The search covers 9 crystals of three elements. The goal is an effective hole mass of 0.14 mₑ, within 0.02 mₑ. Each candidate is calculated in turn with r2SCAN+D3(BJ) in the unnamed plane-wave code. The geometries come from an earlier relaxation with PBE+D3(BJ). The minimum direct gap of each candidate is known from earlier calculations. The table lists it.

```
candidate  structure  minimum direct gap (eV)
Hf5Se3S7        P3m1                    1.224
Sb4Te3Se3         Pm                    0.801
Sn5Se3S7        P3m1                    1.150
GaIn3Se4        P3m1                    0.672
In2TeSe          R3m                    0.421
Ga3Te2Se          Cm                    1.100
BiSbS3          C2/m                    0.439
Sc2I3Br3          R3                    2.675
Sc2H3Br3         R32                    2.464
```

The candidates are crystals of three elements. In earlier results for such crystals, a larger minimum direct gap mostly went with a larger effective hole mass. This rule guides the search.

The first candidate is Sb4Te3Se3. Its effective hole mass comes out at 0.67 mₑ. Since this exceeds the target, the search moves to a smaller minimum direct gap. In2TeSe has 0.421 eV and gives 0.14 mₑ. This crystal is the one sought. No further candidates need checking.